**Target density of Al5InAs4P2 (Pmm2): scan over biaxial strain in the (010) plane**

We searched for the biaxial strain in the (010) plane that brought the density of Al5InAs4P2 (Pmm2) to 3.724 g/cm³, within 0.010 g/cm³, using PET-OMat-S calculations in UPET. Only the settings -2.4, -1.2, 0, +1.2 and +2.4 % were accessible to the calculations.

Starting at 0 %, the calculation returned 3.602 g/cm³. The next setting followed from physics: stretching a crystal usually lowers its density. As the value was too low, we ran -2.4 %, which gave 3.722 g/cm³. That result was close enough to 3.724 g/cm³, so the search stopped after two runs.